The question is simple: for which biaxial strain in the (10-10) plane does the in-plane stress of PdAs2O6 (P-31m) come to -1.05 GPa, within a margin of 0.20 GPa? Calculations with PET-MAD-S 1.6 in UPET supply the answer. Any answer has to come from a short list, since runs are available at -1, -0.5, +0.5 and +1 % and nowhere in between.

At +1 %, the starting point, the result is 2.33 GPa.

At this point the value is too high. It is well established that more stretching needs more tensile stress, so -0.5 % is the sensible next step. It gives -1.12 GPa.

This falls within the tolerance of the target, and the search ends after two runs.

An interpolation between the runs places the exact value of -1.05 GPa at about -0.470 %.